Which of 9 crystals that contain molybdenum has a transverse speed of sound of 3.51 km/s, within 0.07 km/s? The transverse speed of sound is calculated for one candidate at a time. The calculations use SevenNet-0 in SevenNet. The volume per atom of every candidate is known from earlier calculations. Here they are.

| candidate | structure | volume per atom (Å³) |
|---|---|---|
| NbNi6Mo | P-6m2 | 12.1 |
| HfMo3N4 | P2/m | 10.4 |
| CrMoSi2 | P2_1 | 13.5 |
| Nb3Mo2CN4 | Amm2 | 10.9 |
| WMo2N | P6_3/mmc | 13.3 |
| Hf2Ti2MoN5 | R3m | 10.5 |
| NbMo3 | P4/mmm | 16.4 |
| Ti2Mo2CN | Imm2 | 12.7 |
| La2FeMoSi2 | P-4m2 | 21.6 |

Earlier results cover crystals that contain molybdenum. In them, the transverse speed of sound is mostly lower where the volume per atom is larger. This helps decide which candidate to try. The search begins with Hf2Ti2MoN5. The transverse speed of sound is 2.83 km/s. That is too low. So the next crystal should have a smaller volume per atom. The choice is HfMo3N4, with a volume per atom of 10.4 Å³. It gives 3.50 km/s. That is close enough to 3.51 km/s. So this crystal is the answer. It took two runs.